### Ni3Pd3Si2Ge (P-6): finding the right biaxial strain in the (0001) plane for a target density

At which biaxial strain in the (0001) plane does the density of Ni3Pd3Si2Ge (P-6) come to 8.982 g/cm³, give or take 0.009 g/cm³? We answer this with SevenNet-0 runs in SevenNet 0.13.0. The available settings are limited to -3, -2, -1 and 0 %, and the answer must be sought among these.

First run at -2 %: 8.918 g/cm³. With the value too low and knowing that stretching a crystal usually lowers its density, we step over to -3 %. That run gives 8.987 g/cm³. That is within the tolerance, so the search stops here after two runs.